**Which of the crystals of the CsCl type has the desired lattice parameter a**

Among 10 crystals of the CsCl type, the task is to identify a crystal whose lattice parameter a equals 3.000 Å within 0.030 Å. Each candidate in turn is calculated with MS2 in GPAW 26.7.0. Each candidate's mean atomic mass is known from the outset and is listed below.

| candidate | mean atomic mass (u) |
|---|---|
| CuPt | 129.31 |
| GaPd | 88.07 |
| RuGe | 86.85 |
| YSb | 105.33 |
| CaHg | 120.33 |
| HfMo | 137.22 |
| ScPt | 120.02 |
| TaMo | 138.45 |
| YBi | 148.94 |
| AlCu | 45.26 |

Among crystals of the CsCl type, earlier results show that those with a higher mean atomic mass mostly also have a larger lattice parameter a. This trend guided the choice of candidates.

1. For ScPt, the first candidate, the lattice parameter a is 3.278 Å.
2. Since the result lies above the target, the next candidate should have a lower mean atomic mass. This is GaPd, with 88.07 u, and its calculation gives 3.063 Å.
3. A straight line through the last two results puts the target at a mean atomic mass of about 78.71 u. Of the remaining candidates, RuGe comes nearest, with 86.85 u, and it gives 3.000 Å.

This crystal is therefore the one that was sought, found after three runs.